### The volume per atom of crystals of space group Imm2 that contain sulfur: picking a crystal that meets a target

Here is a search problem. Which of these 11 crystals of space group Imm2 that contain sulfur has a volume per atom of 29.0 Å³ to within 0.5 Å³? We answer it with VASP at the PBE level, one candidate after another. The candidates and their known mean atomic mass are as follows.

```
candidate      mean atomic mass (u)
Zn5Te2SeS2                     72.5
GeAs2Te3S                      91.0
LiInCuS3                       46.9
Mn2HgSe2S                      83.4
GeBi2Te3S                     129.3
Zn3TeSeS                       72.5
NbPtSe2S2                      85.0
Cd4Hg4Te3Se4S                 123.9
LiNbSO                         37.0
GeSb2Te3S                     104.4
Zn4CdTe4S                      91.6
```

This trend holds for crystals of space group Imm2 that contain sulfur in earlier results: a higher mean atomic mass mostly comes with a larger volume per atom. It helps us decide which candidate to try.

1. Starting with LiInCuS3, we get 19.3 Å³.
2. Being below the target, the result points to a higher mean atomic mass. For Zn4CdTe4S (mean atomic mass 91.6 u), the calculation gave 28.7 Å³.

So this crystal is the one we were looking for.